The target was a density of 3.05 g/cm³, within 0.30 g/cm³. The candidates were 10 crystals of space group I4/mmm. I calculated one at a time, with r2SCAN in VASP 6.6.1. Here are the candidates with their known mean atomic masses:

\begin{tabular}{lr}
\hline
candidate & mean atomic mass (u) \\
\hline
ScH & 23 \\
Ba2H & 92 \\
ScBe3 & 18 \\
ScAl3 & 31 \\
Ta3N & 139 \\
ZrP3 & 46 \\
Bi & 209 \\
Mg3ZnTe4 & 81 \\
NbAg3 & 104 \\
B3As & 27 \\
\hline
\end{tabular}

Earlier results help here. For crystals of space group I4/mmm, those with a higher mean atomic mass mostly show a higher density. So the mean atomic mass guides the search.

The first run was for B3As. It gave a density of 4.08 g/cm³. The value was too high, so the next candidate needed a lower mean atomic mass. ScBe3 has 18 u. Its result was 2.57 g/cm³. That is too low, so I picked a crystal with a higher mean atomic mass: ScH, at 23 u. It gave 3.20 g/cm³. This one fits, so I stopped here.